**Screening crystals of space group R3m for a target minimum direct gap**

The minimum direct gap of 13 crystals of space group R3m is to be calculated with PW91 in FLEUR, one candidate at a time, until one meets 1.29 eV within 0.07 eV. Before these calculations, the structures had been relaxed with PBE.

The following table collects the mean atomic mass, which is known in advance for all candidates.

| candidate | mean atomic mass (u) |
|---|---|
| Ga2AsP | 61.34 |
| MgCdTe2 | 97.98 |
| Ti2Pt2SiGe | 97.77 |
| ZnPbTeSe | 119.79 |
| YSc2AlN4 | 32.73 |
| YSc2InN4 | 43.71 |
| Y2Sc2InN5 | 45.26 |
| ZnS | 48.72 |
| AlGaSbAs | 73.35 |
| HfTiC2 | 62.59 |
| NaNbO3 | 32.78 |
| SnPbTeSe | 133.12 |
| Si3Sn | 50.74 |

Since earlier results for crystals of space group R3m show a higher mean atomic mass mostly accompanying a smaller minimum direct gap, the search among them relied on this tendency.

The search starts with AlGaSbAs, for which the minimum direct gap is 0.23 eV. Since the result lies below the target, we turn to a crystal with a lower mean atomic mass, namely NaNbO3 (32.78 u), which yields 3.42 eV. From the last two results, a linear estimate suggests a mean atomic mass of about 59.87 u. Among the remaining crystals, Ga2AsP (61.34 u) lies nearest and gives 0.66 eV. The straight line through the last two points reaches the target at a mean atomic mass near 54.82 u, and Si3Sn, whose mean atomic mass of 50.74 u is closest among those left, yields 0.27 eV. Against the rule of thumb, the step to Si3Sn moved the result away from the target. The mean atomic mass is therefore not all that matters, and we carry on. With the result too low, the search moves to YSc2InN4, whose mean atomic mass of 43.71 u is lower, and obtains 1.58 eV. A straight line through the last two results puts the target at a mean atomic mass of about 45.27 u. Of the remaining candidates, Y2Sc2InN5 comes closest (45.26 u), and it gives 1.25 eV. That places it within the tolerance, and the search concludes after six runs.